To find a crystal among 8 crystals that contain phosphorus whose band gap equals 1.090 eV within 0.040 eV, we calculated the band gap candidate by candidate using optB88-vdW in CP2K 2026.2. The structures entering the calculations were taken from an earlier relaxation with PBE. The table below gives the known mean atomic mass for every candidate.

| candidate | mean atomic mass (u) |
|---|---|
| WP2 (C2/m) | 81.9 |
| NbP (I4_1md) | 61.9 |
| GaInP2 (Pmn2_1) | 61.6 |
| ZrRuPBr (Pmm2) | 75.8 |
| Al4In3As2P5 (Cm) | 54.1 |
| K3GaP2 (C2/c) | 41.5 |
| GaInAsP (Pmm2) | 72.6 |
| Ga2In4AsP5 (Pm) | 69.0 |

For crystals that contain phosphorus, a higher mean atomic mass has mostly been found alongside a smaller band gap in earlier results, which informed the order in which candidates were examined.

The search started with NbP, whose band gap comes out as 0.000 eV. The value falls short of the target, and we therefore selected Al4In3As2P5, whose mean atomic mass of 54.1 u is lower. Its calculation gives 1.073 eV. The crystal thus meets the target of 1.090 eV within the tolerance and is the one the search was aimed at.